Calculations with PBEsol, carried out in Quantum ESPRESSO, are used to find the strain along [001] under uniaxial stress at which ZrHfGe2O8 (I-4) has a band gap of 3.904 eV, to within 0.020 eV. At settings other than -4.5, -3, -1.5 and 0 %, no runs could be done.

At 0 %, the first calculation yields 4.058 eV. At the outermost setting the first result exceeds the target. The remaining candidates all lie on one side of it, so -1.5 % follows, with the result 4.056 eV. Since the result moved toward the target without reaching it, the next run is made further on, at -3 %. It yields 3.968 eV. A straight line fitted through the two latest points meets the target near -4.1 %. The closest setting available, -4.5 %, yields 3.856 eV. The settings -4.5 % and -3 % are adjacent, and the target of 3.904 eV lies between their results, but neither result falls within the tolerance. The closer of the two is -4.5 %, with 3.856 eV. Linear interpolation between them reaches the target at about -3.9 %.

The following table records each run in the sequence in which it was made.

| strain (%) | band gap (eV) |
|---|---|
| 0 | 4.058 |
| -1.5 | 4.056 |
| -3 | 3.968 |
| -4.5 | 3.856 |